We want to know the biaxial strain in the (0001) plane at which Ti3CN2 (P-3m1) has a volume per atom of 9.84 Å³, to within 0.01 Å³. The runs below were done with CHGNet 0.3.0 in the chgnet package. Results can be looked up for the settings 0, +0.5, +1 and +1.5 %, but not for any intermediate setting.

A first calculation at 0 % yields 9.79 Å³. We know that stretching a crystal usually gives it more volume. With the value too low, the next run uses +0.5 % and gives 9.83 Å³. The result lies within the tolerance, and no further runs are needed.